The question is this. At which biaxial strain in the (10-10) plane does the strain normal to the plane of WN (wurtzite) reach -2.1 %, within 0.3 %? We answer it with calculations using PET-OMat-S in UPET 0.3.1. Runs can only be made at -2.4, -1.2, +1.2 and +2.4 %.

At -1.2 %, the starting point, the value comes out as 1.5 %. Here the result is too high. Since a crystal that is stretched in a plane usually gets thinner across it, we can tell where to look rather than guess. The next run uses +2.4 %, and it yields -2.2 %. This meets the target of -2.1 % within the tolerance. The search took two runs.